**Locating a required mean nearest-neighbour distance among crystals with the cubic perovskite structure**

Among 11 crystals with the cubic perovskite structure, we seek a mean nearest-neighbour distance of 2.8116 Å, within 0.0300 Å. Each trial is one LAK calculation in VASP.

The table below lists the mean atomic mass of each candidate, known in advance.

\begin{tabular}{lr}
\hline
candidate & mean atomic mass (u) \\
\hline
BaTiO3 & 46.64 \\
VClF3 & 28.68 \\
BaSnO3 & 60.81 \\
SrHfSe3 & 100.60 \\
HfPbO3 & 86.74 \\
KTaO3 & 53.61 \\
BaTaO3 & 73.26 \\
SrSnO3 & 50.87 \\
NaCdCl3 & 48.35 \\
BaGeO3 & 51.59 \\
BaNbO3 & 55.65 \\
\hline
\end{tabular}

Guide: in earlier results for crystals with the cubic perovskite structure, the mean nearest-neighbour distance is mostly larger where the mean atomic mass is higher. Calculating BaGeO3 first yields a mean nearest-neighbour distance of 2.1502 Å. To bring the value up, we choose a higher mean atomic mass. SrHfSe3 has 100.60 u and gives 2.8338 Å. This crystal meets the tolerance and ends the search.